I looked for one of 13 crystals that contain indium with a Young's modulus of 195 GPa within 7 GPa, calculating the candidates one by one with PET-OMAD-S in UPET.

The candidates' formation energies, from calculations done earlier, are set out in this table:

| candidate | structure | formation energy (eV/atom) |
|---|---|---|
| AlInS3 | Cm | −0.79 |
| Al4Ga3In3Sb10 | Pm | −0.10 |
| Al2Ga2InSb5 | R3m | −0.10 |
| AlInPt | half-Heusler | −0.59 |
| Lu3InC | Pm-3m | −0.57 |
| Zr4AlInN2 | P-6m2 | −1.23 |
| ScAl2InN4 | P4mm | −1.04 |
| YScIn2N4 | C2/m | −0.90 |
| ScAlIn2N4 | Cmmm | −0.65 |
| In5Sb2P3 | Imm2 | −0.12 |
| In2AsP | P3m1 | −0.19 |
| Ga2InN3 | P3m1 | −0.34 |
| Ga5InSbAs5 | P3m1 | −0.24 |

I chose candidates with one trend in mind: in earlier results for crystals that contain indium, those with a higher formation energy tend to have a lower Young's modulus.

Al4Ga3In3Sb10 was calculated first and gave a Young's modulus of 64 GPa. Since the result is below the target, I picked AlInS3, whose formation energy is lower, at −0.79 eV/atom. It came out at 75 GPa. The value falls short, which calls for a lower formation energy. ScAl2InN4, with −1.04 eV/atom, gave 159 GPa. Drawing a straight line through the two latest results gives about −1.15 eV/atom for the formation energy. Zr4AlInN2, at −1.23 eV/atom, is the nearest of the remaining crystals, and its result was 200 GPa. So this is the crystal in question, and the search ended after four runs.